The task is to find, among 11 crystals that contain magnesium, a crystal with a Young's modulus of 18.9 GPa, to within 4.0 GPa. Each candidate is calculated separately with SevenNet-0 in SevenNet 0.13.0. Before we begin, it helps to see what is known. Earlier calculations give the following formation energies for the candidates.

```
candidate             formation energy (eV/atom)
Mg3Zn2CdTe6 (Pm)                           -0.69
Mg3Zn4CdO8 (Pm)                            -1.86
MgHfO3 (Cmce)                              -3.17
Mg3Zn2CdSe3S3 (P31m)                       -1.03
MgZn2CdO4 (R3m)                            -1.62
MgIn2O4 (spinel)                           -1.91
Mg2Sb (antifluorite)                       -0.25
Mg6CdSn (P4/mmm)                           -0.09
Mg2Hg2Te3Se (Pm)                           -0.56
Mg3CdH6F2 (Amm2)                           -0.80
MgSiO3 (Ibam)                              -2.81
```

A trend from earlier results guides the choice. Among crystals that contain magnesium, those whose formation energy is higher mostly have a Young's modulus that is lower. First in line is MgZn2CdO4. The calculated Young's modulus is 85.0 GPa. We are above the target, so the next crystal should have a higher formation energy. Mg2Sb fits, with -0.25 eV/atom, and gives 28.5 GPa. Too high. To bring the value down, we move to a higher formation energy. The next candidate is Mg6CdSn with -0.09 eV/atom, and it gives 19.2 GPa. This crystal meets the target of 18.9 GPa. The search took three runs.